The target is a strain normal to the plane of -0.88 % for InGaZnO4 (R3m), within 0.10 %. The setting to vary is the biaxial strain in the (10-10) plane. Each run uses PET-OMAD-S+D3(BJ) in UPET 0.3.1. The available settings are -1, -0.5, +0.5 and +1 %. No others can be used.

The first run is at -0.5 %. It gives 0.54 %.

The value so far is too high. We know that a crystal that is stretched in a plane usually gets thinner across it. The next setting is therefore +1 %. It gives -1.08 %.

Between -0.5 % and +1 %, the value passes the target. So we run at +0.5 %. This gives -0.54 %.

The settings +0.5 % and +1 % are neighbours. The target -0.88 % lies between their results. Neither result is within the tolerance. The closest is +1 %, with -1.08 %. A straight line between the two results reaches the target at about +0.81 %.